This study searches for the pressure that brings the lattice parameter c of LiScF4 (R-3m) to 16.373 Å, to within 0.040 Å, using PBEsol calculations in SIESTA 5.4.2. Only the settings 0, 2.5, 5 and 7.5 GPa were available for the runs.

Starting from 0 GPa, the first result is 16.983 Å. At this point the result is too high. It is known that pressure usually shortens the lattice parameters. This points the search toward 2.5 GPa, where the value is 16.653 Å.

A linear estimate from the last two results places the target near 4.6 GPa, so the next run is at 5 GPa, the closest available setting. It yields 16.350 Å. The value is close enough to the target, and the search ends after three runs.